Runs at different values of the biaxial strain in the (0001) plane were performed with PBE in VASP in order to bring the minimum direct gap of BePdF6 (R-3) to 1.572 eV, within 0.005 eV. Runs are possible at -3.6, -2.4, -1.2 and 0 % only, and no other settings were considered.

The search is started at 0 %, which yields 1.509 eV. With the first run placed at the extreme setting and its value too low, all remaining candidates lay on one side. Of these, -2.4 % was calculated next and yielded 1.574 eV. Since the deviation from 1.572 eV is within the tolerance, this setting was accepted and the search was terminated after two runs.